Calculations with G0W0@PBE in ABINIT are used to find the strain along [0001] under uniaxial stress at which MgO (P6_3/mmc) has a minimum direct gap of 5.37 eV. A deviation of up to 0.01 eV is accepted. The structures were relaxed with a different method, PBE, before these calculations. The available settings are 0, +0.75, +1.5 and +2.25 %, and no others can be run.

The first run, at 0 %, gives 5.45 eV. The result of the first run, taken at an end of the available settings, is too high. This leaves the settings on one side only. With +0.75 %, the calculation gives 5.41 eV. A linear estimate from the last two runs points to about +1.50 %. The closest setting on offer is +1.5 %. It gives 5.37 eV. This is within the tolerance. The search is complete.